We search for the biaxial strain in the (100) plane at which the strain normal to the plane of Zn5TeSe4 (I-4m2) equals 1.68 % within 0.10 %, using PBE+D3(BJ) in CP2K. Runs can only be done at -2, -1, +1 and +2 %. Nothing in between is available.

We start at +1 % and obtain −0.72 %. So far the result is too low. It is known that a crystal that is stretched in a plane usually gets thinner across it. This points to −2 % as the next setting, and it gives 1.62 %. That is close enough to the target of 1.68 %, so the search stops here after two runs.